### Finding the uniaxial strain along z that gives SnO (P4/nmm) the wanted energy above the undeformed crystal

The question here is at which uniaxial strain along z the energy above the undeformed crystal of SnO (P4/nmm) reaches 2.6 meV/atom, within 0.1 meV/atom. We answer it with PBEsol calculations in the unnamed plane-wave code. Runs can only be done at the following settings: +0.6, +1.2, +1.8, +2.4 and +3 %.

The first result, at +2.4 %, is 1.6 meV/atom.

The value so far is too low. Since the energy rises as the crystal is deformed further, the next setting to try is +3 %, and it gives 2.5 meV/atom.

With 2.5 meV/atom at +3 %, we are within range of 2.6 meV/atom. The search needed two runs.